### Matching a set formation energy within crystals that contain lead

Among 16 crystals that contain lead, one with a formation energy within 0.1000 eV/atom of -1.3596 eV/atom is sought. Calculations with MACE-MPA-0 in MACE are run for one candidate at a time.

Listed below is the volume per atom of the candidates, as found in earlier calculations.

```
candidate	structure	volume per atom (Å³)
InPb2SbO6	P4/mmm	14.4
Au4PbBi	F-43m	22.4
Si4Ge4SnPb3	Cm	27.1
PbSbPO6	P312	13.4
MgPbSe2	R-3m	25.5
HfRu2PbO6	P4/mmm	12.2
Si11Pb	P3m1	21.9
Ru4Si3Pb	R3	15.0
Si2GeSnPbC3	Pm	16.2
TiSnPb2O6	Imm2	13.6
Ge3Pb4C	Amm2	28.4
BaCu2PbTe4	Imma	31.1
Ba4SnPbO8	P2/m	18.1
TiPb2C3	P3m1	16.0
Ge5Sn2Pb3	C2	30.7
BaPbS2O8	Pmc2_1	14.9
```

The choice of candidates follows a pattern seen in earlier results for crystals that contain lead: a larger volume per atom mostly comes with a higher formation energy.

1. A first calculation for Au4PbBi yields a formation energy of -0.0716 eV/atom.
2. Too high. The search turns to InPb2SbO6, whose volume per atom of 14.4 Å³ is smaller, and finds -1.3982 eV/atom.

That makes it the crystal sought, and the search stops after two runs.